### Locating a target mean nearest-neighbour distance for FeNiBP (Pm) by scanning the pressure

The target is a mean nearest-neighbour distance of 2.027 Å (within 0.001 Å) for FeNiBP (Pm). Calculations with LDA in SIESTA locate the required pressure. We considered exclusively the values 0, 2, 4, 6 and 8 GPa.

The first run, at 8 GPa, gives 2.022 Å. Because pressure usually brings the atoms closer together, a result that is too low points to 6 GPa as the next setting. This run gives 2.024 Å.

Since the previous step did not go far enough, 4 GPa is tried and returns 2.027 Å. Agreement with the target of 2.027 Å is within the tolerance, which concludes the search after three runs.